Search over 13 films that contain nickel for a net spin moment per atom of 1.447 μB within 0.070 μB. Method: LDA (VWN) in FLEUR, one candidate per run. The crystal structures were relaxed beforehand with PBE.

From earlier calculations, the candidates have the following densities of states near the Fermi level.

```
candidate,crystal structure,film,DOS within 0.2 eV of the Fermi level (states/eV per atom)
VCrNi4(010),–,"7 Å, Cr at the surface",1.40
Fe2NiRu(110),P4/mmm,8.4 Å,1.62
NiPt(110),P4/mmm,3.8 Å,1.78
FeNi3(111),–,"10 Å, Ni at the surface",0.93
NiPdIr(0001),–,"13 Å, Pd at the surface",1.50
MnFeNi2(110),Pmmm,8.3 Å,0.88
NiIr2(0001),–,"13 Å, Ir at the surface",1.67
NiRhIr(0001),–,"13 Å, Rh at the surface",1.71
Co5Ni2(111),–,"14 Å, Ni at the surface",1.29
MnFe2CoNi2(001),P2/m,6.1 Å,0.90
Fe5Co6Ni9(111),–,"10 Å, Co at the surface",1.04
Fe5Ni9Pt6(111),–,"10 Å, Pt at the surface",0.86
Fe5Ni9Pd6(111),–,"10 Å, Pd at the surface",0.85
```

The choice is guided by earlier results for films that contain nickel: a higher density of states near the Fermi level mostly means a smaller net spin moment per atom. Start with MnFe2CoNi2(001): 2.015 μB. Too high. Next is Co5Ni2(111), whose density of states near the Fermi level is higher (1.29 states/eV per atom). Result: 1.358 μB. Too low. Next is Fe5Co6Ni9(111), whose density of states near the Fermi level is lower (1.04 states/eV per atom). Result: 1.494 μB. This is the crystal sought. The search took three runs.